# The pressure at which H12C22SN2O2 (P-1) reaches a given minimum direct gap

To find the pressure at which H12C22SN2O2 (P-1) has a minimum direct gap of 0.63 eV (within 0.02 eV), calculations were run with rev-vdW-DF2 using VASP. All crystal structures in this set come from an earlier relaxation with rVV10. Within this data set, results can only be looked up at 0, 1, 2, 3 and 4 GPa.

A first run is made at 0 GPa. It gives 0.95 eV. The search started at one end of the available settings. That first value is too high, so the remaining candidates all lie on one side, and 1 GPa comes next. Its result is 0.81 eV.

A straight line through the last two runs reaches the target at about 2.3 GPa. The nearest available setting is 2 GPa, which gives 0.73 eV. The last two runs define a straight line that meets the target at about 3.2 GPa. The nearest setting available is 3 GPa, where the calculation gives 0.64 eV. Since this falls within the tolerance, the search is complete.